## Finding the pressure that gives TiWC (P3m1) a chosen lattice parameter c

The task is to find the pressure at which the lattice parameter c of TiWC (P3m1) reaches 4.7651 Å, within 0.0060 Å. Calculations with PET-MAD-S 1.6 in UPET answer it. Settings are fixed in advance. They are 0, 2.5, 5 and 10 GPa, and runs are possible at these only.

A first calculation at 10 GPa gives 4.7526 Å. So far the result is too low. Since pressure usually shortens the lattice parameters, the search moves to 5 GPa. That run gives 4.7827 Å. No setting meets the target. Its value, 4.7651 Å, falls between the results for 5 GPa and 10 GPa. These two settings are neighbours. Both miss by more than the tolerance. 10 GPa comes closest, with 4.7526 Å. Linear interpolation puts the target at about 7.9 GPa.